For LiH (rock salt), the share of Li replaced by Na giving a Debye temperature of 593 K within 30 K is located by calculations with PBEsol in Quantum ESPRESSO 7.5. Calculations are available only at the following settings: 0, 25, 50, 75 and 100 %.

The search starts at 0 %, with a result of 1192 K. The first run used the extreme setting at one end of the available range, and its value was already too high. Only settings on one side of it could therefore bring the value down, and the next run used 50 %, which gave 699 K. Moving further in the same direction, the next run at 100 % gives 512 K, since the last step was not sufficient. From a straight line through the two latest runs, the target lies at about 78 %. The nearest setting available is 75 %. It gives 588 K. This is within the tolerance, and the search was stopped after four runs.